# A target volume per atom among crystals of space group P6_3/mmc

Among 10 crystals of space group P6_3/mmc, the task is to identify a crystal whose volume per atom equals 28.4 Å³ within 0.7 Å³. Each candidate in turn is calculated with PBEsol in VASP. The mean atomic mass of every candidate is already known and is listed in the following table.

```
candidate	mean atomic mass (u)
ScBiO3	60
LaTiPb	131
Hf2ZnC	109
GaCuO2	41
BaTl2	182
VMoN2	44
CuTe	96
Nb4AlN3	55
Al3Sn	50
Zn2GaInO5	44
```

Earlier results for crystals of space group P6_3/mmc indicate that a higher mean atomic mass mostly goes together with a larger volume per atom. The choice of candidates was based on this.

1. For Nb4AlN3, the first candidate, the volume per atom is 12.2 Å³.
2. With the result too low, LaTiPb is chosen next for its higher mean atomic mass of 131 u. It gives 24.4 Å³.
3. The value falls short of the target, and the search therefore moves to a higher mean atomic mass. For BaTl2, with a mean atomic mass of 182 u, the result is 33.0 Å³.

After three runs, the search stops here. The mean atomic mass of the wanted crystal should lie between 131 u and 182 u, as follows from the results gathered so far and from the rule used to guide the search. No untried candidate has a mean atomic mass in this range, and the nearest value found was 24.4 Å³ for LaTiPb.